For C (diamond), the bulk modulus depends on the share of C replaced by Si. Runs with WC in SIESTA find the share of C replaced by Si that gives 106.4 GPa, within 6.0 GPa. Only the settings 0, 12.5, 50, 87.5 and 100 % can be computed.

At 50 %, the first run gives 217.2 GPa. The value so far is too high. A second run follows at 0 %, to see which way to go. Result: 436.4 GPa.

A straight line through the last two runs reaches the target at about 75 %. The nearest available setting is 87.5 %. It gives 107.5 GPa. This matches 106.4 GPa within the tolerance. The search stops after three runs.